Which of 12 crystals of space group Cm that contain sulfur has a band gap of 0.700 eV, within 0.060 eV? We calculate the band gap one candidate at a time with PBE in GPAW 26.7.0. All calculations start from structures relaxed earlier with r2SCAN. The candidates and their mean atomic mass, which is known in advance, are as follows.

| candidate | mean atomic mass (u) |
|---|---|
| BiSbTe2S | 123.60 |
| Mg3Zn3Se5S | 58.00 |
| ZnCd9Hg2S12 | 77.62 |
| Cd3HgS4 | 83.26 |
| Hg5SeS4 | 121.02 |
| Mg2ZnCdSe2S2 | 56.06 |
| Zn5SeS4 | 53.41 |
| Zn6Se5S | 68.27 |
| Cd4TeSeS2 | 90.04 |
| Ge2TeS | 76.23 |
| MgZnS2 | 38.45 |
| Cd5SeS4 | 76.93 |

We let earlier results for crystals of space group Cm that contain sulfur guide the choice. In those, the ones with a higher mean atomic mass mostly have a smaller band gap.

For MgZnS2, the first candidate, we obtain 2.770 eV.

With the result above the target, the next choice is Hg5SeS4, which has a higher mean atomic mass of 121.02 u. Its result is 0.000 eV.

A straight line through the last two results puts the target at a mean atomic mass of about 100.15 u. Of the crystals left, Cd4TeSeS2 comes nearest, at 90.04 u, and gives 0.433 eV.

The last two results, joined by a straight line, call for a mean atomic mass of about 70.94 u. We take Zn6Se5S, the nearest remaining match at 68.27 u, and get 1.421 eV.

From a straight line through the last two points, the target should sit at a mean atomic mass of about 84.16 u. Cd3HgS4, at 83.26 u, is the closest one left and gives 0.701 eV.

With this result within the tolerance, we have found our crystal after five runs in total.